Searching crystals that contain tellurium for a chosen maximum zone-centre phonon frequency without LO shift

The aim is to find, among 10 crystals that contain tellurium, a crystal with a maximum zone-centre phonon frequency without LO shift of 279.2 cm⁻¹, allowing 10.0 cm⁻¹. Calculations with MACE-MPA-0 in MACE are done for one candidate after another. For every candidate, the mean atomic mass is known in advance and is given in the following table.

```
candidate    structure  mean atomic mass (u)
TaNbTe8           P422                129.47
BiTe         rock salt                168.29
HgSnPb2Te4        P2/m                155.51
LuTiTeO6          P312                 49.60
Mg2Cd2TeS3        P3m1                 62.15
Mn2TeSe          P-6m2                 79.11
CuRh2Te4        spinel                111.40
CeTe         rock salt                133.86
GaInTe2         P4/mmm                109.94
Pb2Sb2Te3S2         Cm                122.76
```

Among crystals that contain tellurium, a higher mean atomic mass has mostly gone together with a lower maximum zone-centre phonon frequency without LO shift in earlier results, and the search makes use of this. We begin with GaInTe2, for which the calculation gives 109.8 cm⁻¹. Being below the target, this result leads us to Mg2Cd2TeS3, which has a lower mean atomic mass of 62.15 u. The calculation returns 341.8 cm⁻¹. The last two results, joined by a straight line, point to a mean atomic mass of about 75.05 u. We take Mn2TeSe, whose mean atomic mass of 79.11 u is closest, and obtain 162.5 cm⁻¹. After three runs, the search closes without finding the crystal it was looking for. Judging from the results and the guiding rule, that crystal should have a mean atomic mass somewhere between 62.15 u and 79.11 u, yet no remaining candidate lies in this interval. The nearest value obtained was 341.8 cm⁻¹, for Mg2Cd2TeS3.